How the strain along [0001] under uniaxial stress sets the transverse strain of Bi3Se4 (R-3m)

The question is simple: for which strain along [0001] under uniaxial stress does the transverse strain of Bi3Se4 (R-3m) come to 0.533 %, within a margin of 0.050 %? Calculations with rev-vdW-DF2 in VASP supply the answer. The choice is limited, as the calculations can be carried out only at -2, -1, +1 and +2 %.

The first run, at +2 %, gives -0.469 %.

So far the value is too low. Since a crystal that is stretched in one direction usually shrinks across it, the next setting to try is +1 %, which gives -0.246 %.

Drawing a straight line through the two most recent results puts the target near -2.5 %. We run at -2 %, the closest setting on offer, and get 0.537 %.

This falls within the tolerance of the target, and the search ends after three runs.